Which of 13 crystals of space group Pmm2 has a formation energy of −1.535 eV/atom, within 0.100 eV/atom? The formation energy is calculated with MACE-MPA-0 in MACE, one candidate at a time. Previous calculations supply the mean nearest-neighbour distance for all candidates. They are collected in the following table.

| candidate | mean nearest-neighbour distance (Å) |
|---|---|
| Co7W | 2.4690 |
| ScTaGe2O6 | 1.9558 |
| LiInPb2O6 | 2.0877 |
| Mg2TiSnO6 | 1.9398 |
| MgSnS2 | 2.6693 |
| Ba3ZrTi2O9 | 2.1347 |
| AlIn3Sb4 | 2.7691 |
| CaHf2PbO6 | 2.1253 |
| ZrHf2VN4 | 2.2090 |
| ZrCu6W | 2.5791 |
| Al2In2SbAs2P | 2.5186 |
| La6LuSc | 3.5714 |
| ZrHfSn2O6 | 2.1212 |

Earlier results hold a useful trend for crystals of space group Pmm2. Their formation energies mostly rise with their mean nearest-neighbour distances, so a larger mean nearest-neighbour distance points to a higher formation energy, and this guides the choice.

We start with Co7W and obtain 0.061 eV/atom. Too high, so we move to a smaller mean nearest-neighbour distance. For Mg2TiSnO6, with 1.9398 Å, the result is −2.386 eV/atom. Joining the last two results by a straight line gives a mean nearest-neighbour distance of about 2.1238 Å. Among those left, CaHf2PbO6, at 2.1253 Å, is nearest. Its result is −3.092 eV/atom. Against the rule of thumb, CaHf2PbO6 moved the value away from the target. The mean nearest-neighbour distance alone does not decide the outcome. Since the result falls short of the target, the next candidate has a larger mean nearest-neighbour distance. This is ZrHf2VN4 (2.2090 Å), which gives −1.590 eV/atom. The match is within the tolerance, so the search over crystals is complete.